Screening crystals of space group P-43m for a chosen band gap

Which of 8 crystals of space group P-43m has a band gap of 1.31 eV, within 0.09 eV? I calculated the band gap with AM05 in Elk, one candidate at a time. Before the calculations, the crystal structures had been relaxed with PBEsol.

The mean atomic mass of each candidate is already known and is listed below.

| candidate | mean atomic mass (u) |
|---|---|
| Be4Te3S | 56.36 |
| Si5Ge3 | 44.79 |
| Na5Li3O4 | 16.65 |
| Ge3C5 | 34.74 |
| Be4TeS3 | 32.48 |
| Cd4SeS3 | 78.10 |
| Cd4Se3S | 89.83 |
| Ca4Cl5F3 | 32.88 |

I relied on a trend seen in earlier results for crystals of space group P-43m: where the mean atomic mass is higher, the band gap mostly falls.

My first calculation was for Be4TeS3. The result is 1.67 eV. The result lies above the target, so the next candidate was Ge3C5, with a higher mean atomic mass of 34.74 u. Its result is 1.25 eV. This crystal meets the target of 1.31 eV, and I ended the search here.